### Biaxial strain in the (100) plane as a means of setting the density of BaZrS3 (Pnma)

This study identifies, by calculation, the biaxial strain in the (100) plane required for the density of BaZrS3 (Pnma) to equal 4.507 g/cm³ within 0.006 g/cm³. All runs use PBEsol as implemented in VASP. The settings considered here are limited to 0, +1, +2 and +3 %.

At 0 %, the first run returns 4.584 g/cm³. The present value is too high. Because stretching a crystal usually lowers its density, the appropriate next setting is +2 %, and this yields 4.508 g/cm³. With 4.508 g/cm³ at +2 %, the target is met after two runs.